Screening crystals of space group P3m1 for a target formation energy

The question is which of 13 crystals of space group P3m1 reaches a formation energy of -0.73 eV/atom, within 0.04 eV/atom. We answer it by calculating one candidate after the other with HSE06 in VASP 6.6.1. Below is the volume per atom of each candidate, taken from earlier calculations.

```
candidate    volume per atom (Å³)
Al5InAs6                   23.717
MgBeCd2Te4                 31.608
Al3Ga2InSb6                30.084
Al5InP6                    21.276
MgCd2Te3                   34.773
CaMg2AsP                   22.387
CdS                        25.546
Mn5HgSe2S4                 24.520
Al5InSb6                   30.251
Mg5HgSe2S4                 24.348
Al5InN6                    11.163
ZnHgSeS                    24.542
MgHg2Te3                   34.816
```

A useful guide comes from earlier results for crystals of space group P3m1. Those with a larger volume per atom mostly have a higher formation energy, so we pick candidates with this in mind.

1. First we calculate Al5InSb6 and find -0.26 eV/atom.
2. Since we are above the target, we choose a crystal with a smaller volume per atom. CaMg2AsP, at 22.387 Å³, gives -1.07 eV/atom.
3. Joining the last two results by a straight line, we expect the target at a volume per atom near 25.688 Å³. The closest remaining candidate is CdS (25.546 Å³), which gives -0.75 eV/atom.

This value is within the tolerance, so this crystal is the one we wanted.